We look for a crystal with a formation energy of −0.444 eV/atom, within 0.090 eV/atom. There are 9 crystals of space group Pmm2 to choose from. Each candidate is calculated on its own, with PBEsol in Quantum ESPRESSO 7.5.

The table below shows the mean nearest-neighbour distance for each candidate. These values come from earlier calculations.

```
candidate,mean nearest-neighbour distance (Å)
ZrHfSi2O8,1.860
ZnCd3Se2S2,2.466
ZrTiPb2O6,2.032
Pb2SeS,2.948
Fe2Ni3Pd2Pt,2.552
Sr2NbBiO6,2.081
Ca2NbBiO6,2.042
ZnCdHg2Te4,2.728
MgZnPI,2.471
```

For crystals of space group Pmm2, earlier results show that a larger mean nearest-neighbour distance mostly goes with a higher formation energy. We use this to pick the next candidate.

The search begins with ZrHfSi2O8, which gives −2.737 eV/atom.

This is too low. So we pick a crystal with a larger mean nearest-neighbour distance: Fe2Ni3Pd2Pt, with 2.552 Å. It gives −0.104 eV/atom.

A linear estimate from the last two results gives a mean nearest-neighbour distance of about 2.463 Å. Among the crystals left, ZnCd3Se2S2 is nearest, at 2.466 Å. It gives −0.613 eV/atom.

From the last two points, a straight line suggests a mean nearest-neighbour distance near 2.495 Å. We take MgZnPI, which has 2.471 Å. The result is −0.549 eV/atom.

We made four runs toward the target of −0.444 eV/atom. None of them found the wanted crystal. By the search rule and these results, its mean nearest-neighbour distance should be between 2.471 Å and 2.552 Å. There is no untried candidate in this range. The closest was MgZnPI, with −0.549 eV/atom.